# Target band gap: candidates among crystals that contain indium

Among 12 crystals that contain indium, we look for a band gap of 3.12 eV within 0.10 eV, calculating one candidate after another with HSE03 in VASP. The crystal structures had been relaxed with r2SCAN before these calculations. The mean atomic masses of the candidates, known in advance, are:

```
candidate   structure  mean atomic mass (u)
Ga3InAs4         P3m1                  78.0
Sc2AlInO6          Cm                  32.8
Ga5In3As8          Cm                  80.8
Ga3InSb4        P-4m2                 101.4
AlGaIn2Sb4      I-42m                 101.7
InAs             Pa-3                  94.9
Al7InAs8        P-3m1                  56.4
Y2GaIn3N6          Cm                  56.3
AlGaInSb3          P1                  96.1
Ga2InAs3         P3m1                  79.8
YScIn2N4           Cm                  52.4
Al4Ga3InN8         Cm                  34.0
```

Candidates are chosen using a trend seen in earlier results for crystals that contain indium. Those with a higher mean atomic mass mostly show a smaller band gap.

The first result, for Al7InAs8, is 0.00 eV. The value is short of the target, so we pick Sc2AlInO6, whose mean atomic mass is lower at 32.8 u. The calculation gives 4.92 eV. A linear estimate from the last two results gives a mean atomic mass of about 41.4 u. The closest remaining candidate is Al4Ga3InN8, at 34.0 u, which yields 3.14 eV. The result is close enough to 3.12 eV, and this crystal completes the search.